## Finding the biaxial strain in its plane that gives ReMoS4 (single layer) a chosen density of states near the Fermi level

At which biaxial strain in its plane does the density of states near the Fermi level of ReMoS4 (single layer) come to 0.588 states/eV per atom, within 0.001 states/eV per atom? Calculations with optB88-vdW in Quantum ESPRESSO 7.5 give the answer. The crystal structures were relaxed beforehand with a different method, PBE. Calculations are available only at the following settings: -1.6, -0.8, 0, +0.8 and +1.6 %.

A first calculation at −0.8 % yields 0.529 states/eV per atom. That is too low, and one run alone does not show which way to go, so a second run is made at +0.8 %. It gives 0.586 states/eV per atom. The last step went the right way but not far enough, so the next run is at +1.6 %, further on. It gives 0.588 states/eV per atom. This meets the target within the tolerance. In total the search took three runs.